**Finding the biaxial strain in the (001) plane that gives InSb (I-4m2) a chosen mean nearest-neighbour distance**

This search looks for the biaxial strain in the (001) plane at which the mean nearest-neighbour distance of InSb (I-4m2) equals 3.06 Å, to within 0.01 Å. All runs are done with PET-MAD-S 1.6 in UPET 0.3.1. The available settings are -0.8, 0, +0.8 and +1.6 %, and no others can be run.

A first run at 0 % gives 3.04 Å.

The current result is too low, and stretching a crystal usually moves its atoms apart. The search therefore continues with +0.8 %, which gives 3.06 Å.

This result is close enough to the target, so no further run is needed.